This section finds, by SevenNet-0 calculations in SevenNet, the strain along [010] under uniaxial stress at which the uniaxial stress of Al5NiCu2Rh2 (C2/m) comes within 0.2 GPa of 1.0 GPa. Calculations are available only at -1.6, -0.8, +0.8 and +1.6 %.

An initial calculation at -0.8 % gives -0.8 GPa.

The result is too low. The next setting, +1.6 %, was taken on the side indicated by the fact that more stretching needs more tensile stress. It gave 1.7 GPa.

The straight line through the previous two results meets the target at roughly +0.93 %, so the next run is at +0.8 %, the closest setting available. It gives 0.9 GPa.

This meets the target within the tolerance. No further runs were made.